### Screening of crystals of four elements for a target density of states near the Fermi level

To identify a crystal with a density of states near the Fermi level of 0.21 states/eV per atom (tolerance 0.02 states/eV per atom) among 8 crystals of four elements, PW91 calculations were run in Elk 10.4.9 for one candidate at a time. The geometries used here were taken from earlier relaxations with PBEsol. For all candidates, the mean atomic mass had been determined previously. The values are listed below.

```
candidate         mean atomic mass (u)
Mg2MoIN2 (P-6m2)                  49.9
ZrHf2CN2 (P3m1)                   81.4
Hf2TiCN2 (P3m1)                   74.1
Nb2WCN2 (P3m1)                    68.3
LiPtRhBi (F-43m)                 128.5
PtIrSiGe (P4mm)                  122.0
LiCuRhBi (F-43m)                  95.6
LiPdRhBi (F-43m)                 106.3
```

Earlier results for crystals of four elements showed that those with a higher mean atomic mass mostly had a higher density of states near the Fermi level. This guided the choice of candidates.

The initial candidate, ZrHf2CN2, gave a density of states near the Fermi level of 0.27 states/eV per atom. The value was above the target. A crystal with a lower mean atomic mass, Hf2TiCN2 at 74.1 u, was calculated next and yielded 0.30 states/eV per atom. For Hf2TiCN2, the value moved away from the target in spite of the rule of thumb. Other factors besides the mean atomic mass evidently played a role, and further candidates were calculated. The next candidate, Nb2WCN2, was chosen for its lower mean atomic mass of 68.3 u, because the previous value was too high. It gave 0.20 states/eV per atom. This crystal met the requirement, and the search ended after three runs.